# RuB2 (Pmmn): adjusting biaxial strain in the (001) plane to reach a set density

The density of RuB2 (Pmmn) should come to 7.29 g/cm³, within 0.01 g/cm³. The biaxial strain in the (001) plane that achieves this is sought with r2SCAN in the unnamed code. At 0, +0.8, +1.6 and +2.4 % a run is possible, and at no other setting.

Run one: 0 %, giving 7.58 g/cm³. Because stretching a crystal usually lowers its density, a value that is too high calls for a move toward +1.6 %. There the result is 7.39 g/cm³.

Drawing a straight line through the last two results puts the target at about +2.44 %. The run at +2.4 %, the nearest setting, gives 7.29 g/cm³. Close enough to 7.29 g/cm³. The search stops after three runs.